# Workflow record: density of NiAg5Sn2 (Pmmn) controlled by biaxial strain in the (100) plane

Runs with PBEsol in VASP were made to find the biaxial strain in the (100) plane at which NiAg5Sn2 (Pmmn) had a density of 9.97 g/cm³, within 0.01 g/cm³. The set of settings at which runs could be made was restricted to -1.6, -0.8, 0, +0.8 and +1.6 %.

A first calculation was made at 0 %. The result was 10.11 g/cm³. The current value was too high, and stretching a crystal usually lowers its density. Accordingly, +0.8 % was chosen as the next setting. Its run gave 10.04 g/cm³. A straight line through the last two runs reached the target at about +1.60 %. The nearest setting available was +1.6 %, which gave 9.96 g/cm³. The tolerance was met at this point, and the search ended.

Each run from the steps above appears in the table below, listed in the order of execution.

```
strain (%)  density (g/cm³)
0                     10.11
0.8                   10.04
1.6                    9.96
```